This search concerned the pressure needed for ZrReTe2S2 (P-6m2) to reach a lattice parameter a of 3.391 Å, within 0.002 Å. The lattice parameter a was calculated with r2SCAN+rVV10, using VASP. Runs could be performed only at 0, 0.5, 1, 1.5 and 2 GPa.

At 0 GPa, the first run gave 3.416 Å. The value so far was too high. Since pressure usually shortens the lattice parameters, the next run used 1 GPa, which gave 3.392 Å. This was within the tolerance, and the search ended there.